Determination of the shear strain between [1-100] and [0001] that yields a prescribed mean nearest-neighbour distance in Li3In2 (R-3m)

A sequence of runs with PET-OMAD-S in UPET 0.3.1 is carried out to identify the shear strain between [1-100] and [0001] at which the mean nearest-neighbour distance of Li3In2 (R-3m) equals 2.815 Å within 0.001 Å. The settings considered here are restricted to 0, +1.5, +3 and +4.5 %.

The search is begun at +1.5 %, where 2.819 Å is found.

As the value lies above the target and one run alone does not indicate the trend, +3 % is tried next, giving 2.815 Å.

The target is thus reached within the tolerance, and the search was completed after two runs.